### A target electron affinity among films with (11-20) faces

We search 11 films with (11-20) faces for an electron affinity of 4.003 eV. The tolerance is 0.060 eV. Candidates are calculated one at a time with PBE in SIESTA. The atomic positions and cells had already been relaxed with LDA.

The following table lists the band gap of the candidates. All values come from earlier calculations.

| candidate | crystal structure | film | band gap (eV) |
|---|---|---|---|
| GaAgO2(11-20) | P3m1 | 4.6 Å | 1.15 |
| Si3Ge(11-20) | P3m1 | 5.8 Å, H-capped | 2.24 |
| Si2GeSnC2(11-20) | P3m1 | 3.5 Å | 0.58 |
| AlInSbAs(11-20) | P3m1 | 6.4 Å | 0.45 |
| AlGa4As3P2(11-20) | R3m | 7.8 Å | 1.09 |
| ZnHgTeSe(11-20) | R3m | 6.4 Å | 1.60 |
| LaYO3(11-20) | P-3m1 | 7.5 Å | 3.20 |
| AlIn4As2P3(11-20) | R3m | 4.1 Å | 1.84 |
| InAs(11-20) | wurtzite | 8.5 Å | 1.34 |
| MgCdTe2(11-20) | P3m1 | 4.5 Å | 2.99 |
| GeSn(11-20) | R-3m | 6.4 Å, H-capped | 1.08 |

Earlier results for films with (11-20) faces show a trend. Those with a larger band gap mostly have a smaller electron affinity. We use this to guide the choice.

We start with GeSn(11-20). The result is 3.509 eV. The result is too low. Si2GeSnC2(11-20) has a smaller band gap, namely 0.58 eV. It comes out at 4.001 eV. This crystal is the one sought. The search took two runs.